Question: which of these 8 crystals that contain cobalt reaches a band gap on the k-point mesh of 0.6 eV, within 0.1 eV? We answer it with PBE+U in VASP 6.6.1, one candidate per run. A gap below 0.1 eV counts as zero.

The table below shows the formation energy for each candidate. These values come from earlier calculations.

| candidate | formation energy (eV/atom) |
|---|---|
| La5CoOs3O16 (P-1) | -2.74 |
| K3ScCo2O6 (Pnnm) | -2.02 |
| CrCo5O8 (R-3m) | -1.57 |
| GdCo9Ge4 (I4/mcm) | -0.25 |
| BaCo2B2O6 (I4/mcm) | -2.38 |
| KTbCo2F8 (I422) | -3.14 |
| Eu3ZnCo3 (Cmcm) | 0.06 |
| YCo3B4O12 (R32) | -2.37 |

Among crystals that contain cobalt, the band gap on the k-point mesh is mostly smaller where the formation energy is higher. This is known from earlier results. We choose candidates with it in mind.

1. The first candidate is YCo3B4O12. The calculation gives 2.0 eV.
2. This is too high. So we pick a crystal with a higher formation energy: CrCo5O8, with -1.57 eV/atom. It gives 1.9 eV.
3. The result is too high, so we go to a higher formation energy. The next candidate is GdCo9Ge4 (formation energy -0.25 eV/atom). We get 0.0 eV.

The target was 0.6 eV. Based on the results and the rule behind the search, the formation energy of the wanted crystal should lie between -1.57 eV/atom and -0.25 eV/atom. No candidate left to try has a formation energy there. The nearest value came from GdCo9Ge4: 0.0 eV.